**The volume per atom of Al5InN6 (P3m1) as a function of pressure**

At which pressure does the volume per atom of Al5InN6 (P3m1) come to 10.71 Å³, within 0.05 Å³? We answer this with PBEsol calculations in VASP 6.6.1. Calculations are available only at 0, 5, 10, 15 and 20 GPa.

We begin at 0 GPa, which gives 11.24 Å³. It is known that pressure lowers the volume per atom. As the result was too high, the search moved to 5 GPa and obtained 10.96 Å³. The linear estimate from the last two runs places the target near 9.5 GPa. We run at 10 GPa, the closest available setting, and obtain 10.71 Å³. The target of 10.71 Å³ is thus met within the tolerance, and the search stops here.